The ionisation energy of sheets that contain molybdenum and the search for a wanted value

Among 11 sheets that contain molybdenum, the task is to identify a crystal whose ionisation energy equals 5.3 eV within 0.1 eV. Each candidate in turn is calculated with LDA in VASP.

For each candidate, the mean nearest-neighbour distance is already known from earlier calculations. These values are listed below.

```
candidate                     form  mean nearest-neighbour distance (Å)
W3MoS8                single layer                                 2.39
WMoTe4                single layer                                 2.70
WMo2Te6               single layer                                 2.69
WMo3Se2S6             single layer                                 2.40
WMoO4                 single layer                                 2.01
WMoSeS3               single layer                                 2.40
WMo3S8                single layer                                 2.38
MoS3                  single layer                                 2.18
MoS2                      2 layers                                 2.38
Mo2SeS3               single layer                                 2.40
MoSe2      turned 180°, Se over Mo                                 2.51
```

The choice was guided by a trend seen in earlier results for sheets that contain molybdenum, namely that a larger mean nearest-neighbour distance mostly comes with a lower ionisation energy.

For WMo3Se2S6, the first candidate, the ionisation energy is 5.9 eV. The value exceeds the target, and the search therefore moves to a larger mean nearest-neighbour distance. For WMo2Te6, with a mean nearest-neighbour distance of 2.69 Å, the result is 5.1 eV. This is too low, so a crystal with a smaller mean nearest-neighbour distance is tried next: MoSe2, whose mean nearest-neighbour distance is 2.51 Å. It gives 5.3 eV. This crystal therefore meets the target of 5.3 eV, and no further candidates need to be examined.